Screening of films with (100) faces for a chosen electron affinity

Which of 9 films with (100) faces has an electron affinity of 4.22 eV, within 0.05 eV? We calculate electron affinity for one candidate at a time, at the PBEsol level with VASP.

From earlier calculations, the band gap of every candidate is already known and is given in the following table.

```json
[
  {"candidate": "Al2Ga3Sb4P(100)", "crystal structure": "Imm2", "film": "4.2 Å", "band gap (eV)": 0.53},
  {"candidate": "Ga3As2P(100)", "crystal structure": "I-4m2", "film": "7.9 Å", "band gap (eV)": 0.93},
  {"candidate": "PbO2(100)", "crystal structure": "Pbcn", "film": "7.6 Å", "band gap (eV)": 0.47},
  {"candidate": "K2HBrO(100)", "crystal structure": "P2_1/m", "film": "12.6 Å", "band gap (eV)": 3.38},
  {"candidate": "Al3In2P5(100)", "crystal structure": "Imm2", "film": "8.0 Å", "band gap (eV)": 1.36},
  {"candidate": "GaIn4Sb5(100)", "crystal structure": "Imm2", "film": "4.6 Å", "band gap (eV)": 1.02},
  {"candidate": "ZrSeO(100)", "crystal structure": "P4/nmm", "film": "7.3 Å", "band gap (eV)": 1.11},
  {"candidate": "SiGe(100)", "crystal structure": "Imm2", "film": "3.9 Å, H-capped", "band gap (eV)": 2.02},
  {"candidate": "Ga3SbAs2(100)", "crystal structure": "Imm2", "film": "8.2 Å", "band gap (eV)": 0.79}
]
```

Within films with (100) faces, previous results link a larger band gap mostly to a smaller electron affinity. The next candidate is chosen with this in mind. First in line is SiGe(100), with an electron affinity of 2.96 eV. Next is Al3In2P5(100), whose band gap of 1.36 eV is smaller. Its result is 4.24 eV. This identifies the crystal sought, which concludes the search.